This workflow searches 16 crystals that contain vanadium for one whose density of states near the Fermi level equals 1.6 states/eV per atom to within 0.1 states/eV per atom, calculating candidates one after another with AM05 in VASP.

Each candidate's mean nearest-neighbour distance has been calculated before, and the table below summarizes these results.

```
candidate,mean nearest-neighbour distance (Å)
V2Ga (I4/mmm),2.5511
V2In (I4/mmm),2.6048
V3Si (Pm-3n),2.3928
TiVO4 (I-4m2),1.9137
VGeSnC (P3m1),2.1239
NaVS2 (P-3m1),2.5289
HfV2C3 (P-3m1),2.1196
ZrVC2 (R-3m),2.1612
V3Zn (Cu3Au type),2.6413
TaV3C4 (Pm-3m),2.1102
NbVCO (P3m1),2.1041
VCoSe4 (Cmmm),2.3518
TaVSiC (R3m),2.2039
VN (rock salt),2.0385
Ta2VCN2 (Amm2),1.9976
V6RuGe (Pm-3),2.4018
```

Earlier results for crystals that contain vanadium indicate that a larger mean nearest-neighbour distance mostly goes with a higher density of states near the Fermi level, and the workflow uses this to choose among the candidates. Beginning with TaVSiC, the workflow obtains a density of states near the Fermi level of 0.9 states/eV per atom. Since the result lies below the target, a crystal with a larger mean nearest-neighbour distance is taken next: V3Zn, at 2.6413 Å, which gives 1.6 states/eV per atom. Since the result lies within the tolerance around the target of 1.6 states/eV per atom, this crystal is the one sought, and the search is complete.